The task is to find, among 13 crystals that contain indium, one with an estimated Vickers hardness of 8.48 GPa ± 0.20 GPa. The candidates are calculated one after another with PET-OMat-S in UPET 0.3.1. Values of bulk modulus, known from earlier calculations, are as follows for each candidate.

```
candidate	bulk modulus (GPa)
AlIn2SbP2 (Imm2)	54
Al4In4Sb5As3 (P3m1)	46
InB3N4 (P-43m)	254
AlGa2In3As3P3 (P31m)	59
Ga2In2As3N (Pm)	61
GaIn2SbP2 (Imm2)	53
InAlSb2 (P-4m2)	43
Al3Ga2In3As2P6 (P1)	67
InN (zinc blende)	120
Ga2In2Sb3As (R3m)	42
GaIn2SbAs2 (I-4m2)	47
Al3GaIn4As8 (I-4m2)	56
In6Sb5N (P-4m2)	42
```

The choice is guided by a trend seen in earlier results for crystals that contain indium: where the bulk modulus is higher, the estimated Vickers hardness is mostly higher. The calculation for Al4In4Sb5As3, the first candidate, gives an estimated Vickers hardness of 3.40 GPa. The result is below the target. The next candidate should have a higher bulk modulus, and InN (bulk modulus 120 GPa) gives 8.35 GPa. This crystal is the one sought, and the search ends.